The aim of this experiment is to find the pressure at which W4N3 (I4/mmm) has a lattice parameter a of 4.239 Å, with a tolerance of 0.001 Å. The runs use PBE in VASP. We can perform runs at 0, 2, 4 and 8 GPa, but at no other settings.

At 0 GPa, the starting point, the calculation gives 4.251 Å.

Because pressure usually shortens the lattice parameters, a result that is too high tells us which side to search next. The protocol takes 4 GPa and obtains 4.239 Å. With this the target of 4.239 Å is met within the tolerance, and the search is complete.